Which biaxial strain in the (100) plane gives Na2CoRuO4 (C2/m) a density of states near the Fermi level of 0.640 states/eV per atom, within 0.004 states/eV per atom, is determined here by calculations with PBE in VASP. Runs could be performed at 0, +0.8, +1.6 and +2.4 % and at no other settings.

Starting at 0 %, the value obtained is 0.582 states/eV per atom. With the first run placed at the extreme end of the range and its result too low, the search could only move in one direction. +1.6 % was therefore tried next, giving 0.641 states/eV per atom. The result falls within the tolerance, which concluded the search. Between the runs, interpolation gives about +1.573 % as the point where 0.640 states/eV per atom is reached exactly.